**Finding the biaxial strain in the (0001) plane at which TaReTe2S2 (P3m1) has the desired density**

For TaReTe2S2 (P3m1), the biaxial strain in the (0001) plane is sought at which the density equals 9.30 g/cm³ to within 0.02 g/cm³. The calculations use PBE+D3(BJ) in VASP. The runs are restricted to the settings -1.5, -0.75, 0, +0.75 and +1.5 %. Intermediate values cannot be computed.

The search begins at 0 %, with a result of 9.08 g/cm³. The value obtained is too low. Physically, stretching a crystal usually lowers its density. The search accordingly proceeds to -0.75 %, with a result of 9.19 g/cm³. The last two runs, joined by a straight line, point to about -1.50 %. At -1.5 %, the nearest setting available, the result is 9.29 g/cm³. The target is 9.30 g/cm³, and this result falls within the tolerance. The search ends after three runs.